# Searching crystals that contain lithium for a target volume per atom

Using PW91 in SIESTA 5.4.2, we go through 16 crystals that contain lithium one by one, looking for a volume per atom of 22.962 Å³ within 0.500 Å³.

The mean atomic mass of each candidate is known beforehand and is shown below.

\begin{tabular}{lrr}
\hline
candidate & structure & mean atomic mass (u) \\
\hline
KLiTe2 & P6\_3/mmc & 75 \\
LiNbO3 & R3m & 30 \\
Li2MgPb & P6\_3/mmc & 61 \\
Li2Al3AgO6 & C2/m & 25 \\
LiMg2Ge & Heusler & 32 \\
Li2Sb2SeS3 & Pm & 54 \\
Li2SnN2 & P-3m1 & 32 \\
Li5Sn2 & R-3m & 39 \\
Li2Mg & Cmcm & 13 \\
Li4H3ClO3 & P2\_1/m & 10 \\
NaLiTaNbO6 & R3 & 40 \\
Li2YB2C & I4/mmm & 23 \\
Li4H3IO3 & P2\_1/m & 19 \\
Li2SnF6 & P-31m & 27 \\
LiAg & CsCl type & 57 \\
Li4SiGeO6 & Cm & 19 \\
\hline
\end{tabular}

To pick the next candidate, it helps that in earlier results for crystals that contain lithium, those with a higher mean atomic mass mostly had a larger volume per atom.

We start with Li2SnF6, which gives a volume per atom of 11.531 Å³. That is too low, so a crystal with a higher mean atomic mass is next: Li2Sb2SeS3, whose mean atomic mass is 54 u. It gives 22.934 Å³. This crystal meets the requirement, which finishes the search after two runs.